The question is what biaxial strain in the (0001) plane brings the static permittivity of ZnCO3 (R-3c) to 10.3, give or take 0.1. It is settled by PBEsol calculations in the unnamed code. No setting other than -0.8, 0, +0.8 and +1.6 % can be run.

A first run is made at +0.8 %. It gives 10.7.

That is too high, and one run does not show which way to go. A second run at 0 % gives 10.3. The result is within the tolerance. The search is complete after two runs.